The question is which of 13 crystals of space group P4/mmm reaches a Drude plasma energy of 8.07 eV, to within 0.10 eV. Each candidate is calculated separately with r2SCAN, using the unnamed plane-wave code. The following table gives the Fermi velocity of the candidates, taken from earlier calculations.

| candidate | mean Fermi velocity (×10⁵ m/s) |
|---|---|
| Cu2AgIr | 5.35 |
| AlCo2W | 4.72 |
| AlGaIr2 | 3.61 |
| InAg2Sn | 11.92 |
| TiVC2 | 4.59 |
| TaAu3 | 6.79 |
| Al2PtMo | 3.07 |
| HfTaCN | 9.24 |
| Rh2WMo | 7.39 |
| TaNbAg2 | 5.01 |
| Cu2PtW | 3.04 |
| NbAlRh2 | 6.02 |
| TaCo2Rh | 3.56 |

Earlier results for crystals of space group P4/mmm show that those with a higher Fermi velocity mostly have a higher Drude plasma energy. This rule guides the choice of the next candidate.

We start with AlCo2W, which gives 4.85 eV. The result is below the target. The next choice is a crystal with a higher Fermi velocity: InAg2Sn, at 11.92 ×10⁵ m/s. It gives 8.49 eV. Too high. Following the rule of thumb, we pick Rh2WMo, with a lower Fermi velocity of 7.39 ×10⁵ m/s. The result is 7.23 eV. This is too low, so the next candidate should have a higher Fermi velocity. We take HfTaCN, whose Fermi velocity is 9.24 ×10⁵ m/s. It gives 8.06 eV. The value is within the tolerance. This crystal is therefore the one sought, and the search ends after four runs.